We vary the strain along [100] under uniaxial stress for AlGa2N3 (Immm). The goal is a mean nearest-neighbour distance of 2.0203 Å, within 0.0020 Å. The calculations use LDA in CP2K. The runs are limited to -3, -2, -1 and 0 %.

The first setting tried is 0 %. It yields 2.0529 Å.

The result so far is too high. We know that stretching a crystal usually moves its atoms apart. So the next run uses -1 %. It gives 2.0421 Å.

A linear estimate from the last two runs points to about -3.0 %. We take the nearest setting, -3 %. The result is 2.0207 Å.

This value is close enough to the target. No further runs are needed.

All runs just described are gathered in the table below. Read it from top to bottom to follow the order of the work.

```
strain (%)  mean nearest-neighbour distance (Å)
0                                        2.0529
-1                                       2.0421
-3                                       2.0207
```